Finding the biaxial strain in the (100) plane at which TiVSi4 (F222) reaches a target mean nearest-neighbour distance

We want the biaxial strain in the (100) plane at which TiVSi4 (F222) has a mean nearest-neighbour distance of 2.4841 Å, give or take 0.0030 Å. To find it we run PET-OMat-S calculations with UPET. What we have to work with is a fixed set of settings, namely -3.6, -2.4, -1.2 and 0 %.

We start at 0 %, which gives 2.5032 Å.

The value so far is too high, and since stretching a crystal usually moves its atoms apart, the next setting to try is -1.2 %, which gives 2.4837 Å.

This lands close enough to 2.4841 Å, so we are done after two runs.

Exactly 2.4841 Å would come at about -1.18 %, interpolating between the runs.